The volume per atom of SiGe (P3m1) depends on the pressure. Using Tersoff in LAMMPS 22 Jul 2025, we search for the setting that brings it to 20.814 Å³, within 0.030 Å³. Only the settings 0, 1, 2 and 3 GPa can be used in the calculations.

Starting at 0 GPa, the value comes out as 21.277 Å³. It is known that pressure lowers the volume per atom. With the present value too high, the search therefore continues with 2 GPa, and the result is 20.810 Å³. The result falls within the tolerance, and the search stops after two runs. If one interpolates between the runs, the value 20.814 Å³ itself corresponds to a setting of about 1.98 GPa.